At which biaxial strain in the (100) plane does KVCu2Se4 (Ama2) attain a mean nearest-neighbour distance of 2.467 Å, to within 0.001 Å? This was determined from PBE calculations performed with VASP. Calculations are available only at the following settings: -3, -2, -1 and 0 %.

An initial calculation at 0 % yields 2.493 Å. Because stretching a crystal usually moves its atoms apart, a value that is too high indicates on which side the target lies. The next run was therefore made at -2 % and yielded 2.476 Å. A straight line through the last two runs reaches the target at about -3.1 %. The nearest available setting, -3 %, gives 2.468 Å. This lies within the tolerance of the target value, and the search therefore stops here.